At which biaxial strain in the (001) plane does the volume per atom of AlIn2SbP2 (I-4m2) come to 26.341 Å³, within 0.030 Å³? This is answered with r2SCAN in VASP. The calculations cover only the settings -0.75, 0, +0.75 and +1.5 %.

Starting at 0 %, the value is 26.516 Å³.

The next run uses -0.75 % and gives 26.336 Å³. This choice follows from the last result, which was too high, and from the fact that stretching a crystal usually gives it more volume.

That is within the tolerance, so no further run is needed.